Crystals of space group R3m: selection by volume per atom

Search across 15 crystals of space group R3m. Target volume per atom: 12.55 Å³ ± 0.70 Å³. Each candidate is run with PBEsol in Quantum ESPRESSO. The table lists the known mean atomic mass of each candidate.

| candidate | mean atomic mass (u) |
|---|---|
| Li4Au2SnPb | 93.45 |
| LiNbO3 | 29.57 |
| GeSe | 75.80 |
| Tl3SbSe3 | 138.83 |
| ZnPbSe2 | 107.63 |
| Ga8SbAs2P5 | 61.52 |
| CdHg3S4 | 105.30 |
| Ga2PN | 46.11 |
| AlInSbP | 73.63 |
| ZnCdAsI | 94.90 |
| ScGa2InN4 | 44.41 |
| GaAuBrN | 90.15 |
| MgSnCS | 46.77 |
| Al4As2PN | 37.84 |
| Co2NiAg | 71.11 |

For crystals of space group R3m, a higher mean atomic mass has mostly gone with a larger volume per atom in earlier results. That trend steers the selection.

The first crystal calculated is MgSnCS, with a volume per atom of 20.13 Å³.

This is too high, so a crystal with a lower mean atomic mass comes next: LiNbO3, whose mean atomic mass is 29.57 u. It gives 12.31 Å³.

Match found after two runs: this is the crystal that was sought.